## Finding the biaxial strain in the (10-10) plane that gives CsVBr3 (P6_3/mmc) the wanted density

Goal: find the biaxial strain in the (10-10) plane at which CsVBr3 (P6_3/mmc) has a density of 4.38 g/cm³, give or take 0.01 g/cm³. Method: PBEsol in the unnamed plane-wave code. Calculations were possible at 0, +1.5, +3 and +4.5 %, and at no other settings.

Starting point 0 %, result 4.58 g/cm³.

Stretching a crystal usually lowers its density. Given that the value is too high, +3 % is the sensible next setting, and it gives 4.38 g/cm³.

That meets the target of 4.38 g/cm³ within the tolerance. The search is finished.